Among 9 films with (11-20) faces, one with an ionisation energy of 5.025 eV is sought. The tolerance is 0.080 eV. Candidates are calculated one after the other with PBEsol in CP2K 2026.2. Relaxation of the structures was done first, with LDA. Earlier calculations supply the band gap. The table gives it for every candidate.

```
candidate          crystal structure    film  band gap (eV)
Al3GaAsP3(11-20)                 R3m   9.7 Å          0.791
LiNbO3(11-20)                    R3c  10.1 Å          3.117
Pb3TeSeS(11-20)                 P3m1   6.4 Å          0.373
InBP2(11-20)                     R3m   7.2 Å          0.542
Al2Ga2As3P(11-20)                R3m   9.8 Å          0.673
AlGa4P5(11-20)                   R3m   7.6 Å          1.108
InGaZnO4(11-20)                  R3m   6.6 Å          1.645
YScAlN3(11-20)                  P3m1   7.9 Å          0.629
Sr2CaF6(11-20)                 P-3m1   5.9 Å          5.587
```

Among films with (11-20) faces, a larger band gap mostly goes with a higher ionisation energy. Earlier results show this. The choice of candidate follows from it.

The search starts with Pb3TeSeS(11-20). The result is 4.338 eV. The value falls short. A larger band gap should help. InGaZnO4(11-20) has 1.645 eV and gives 6.330 eV. A straight line through the last two results puts the target at a band gap of about 0.812 eV. Of the remaining candidates, Al3GaAsP3(11-20) comes nearest, at 0.791 eV. It gives 5.454 eV. The last two results suggest, on a straight line, a band gap of about 0.373 eV. The nearest candidate still open is InBP2(11-20) (0.542 eV). Its result is 5.050 eV. It matches the target of 5.025 eV. The search stops after four runs.